So here's the problem: of 14 crystals of four elements, which one has a band gap on the k-point mesh of 0.44 eV, to within 0.10 eV? We'll compute the band gap on the k-point mesh one candidate at a time, with PBE+U in VASP 6.6.1. Zero stands for any gap under 0.1 eV.

For each candidate the mean atomic mass is already available, as listed below.

\begin{tabular}{lr}
\hline
candidate & mean atomic mass (u) \\
\hline
GdGa2NiHg2 (Cmcm) & 126.09 \\
FeCuMo2O8 (C2/c) & 36.61 \\
Eu2Cr2MoSi4 (P2\_1/c) & 68.47 \\
Co3Cu3WO8 (R-3m) & 45.28 \\
Zn4Fe3CoO8 (C2/m) & 38.50 \\
SrV2TlO6 (P4/mmm) & 48.99 \\
LiLa4VO8 (Cmmm) & 52.97 \\
K2CdCoF6 (C2) & 36.35 \\
Ba2VAuO6 (I4/mmm) & 61.86 \\
La3SmCr4O12 (Pm) & 48.35 \\
KCrGeO4 (P2\_13) & 32.53 \\
CsRbMnO2 (P2\_12\_12\_1) & 61.06 \\
VAl3Ag4O8 (R-3m) & 43.21 \\
MnCuSe2O6 (P2\_1/c) & 37.24 \\
\hline
\end{tabular}

So for crystals of four elements, the earlier results suggest a rule: when the mean atomic mass is higher, the band gap on the k-point mesh is mostly smaller. We use that to pick candidates. So we try GdGa2NiHg2 first, and the band gap on the k-point mesh is 0.00 eV. The result is below the target, so we pick a crystal with a lower mean atomic mass, namely Eu2Cr2MoSi4 at 68.47 u, and get 0.00 eV. Since that's too low, we look for a lower mean atomic mass. For CsRbMnO2 the mean atomic mass is 61.06 u, and the result is 0.49 eV. So this crystal is the match, and the search ends after three runs.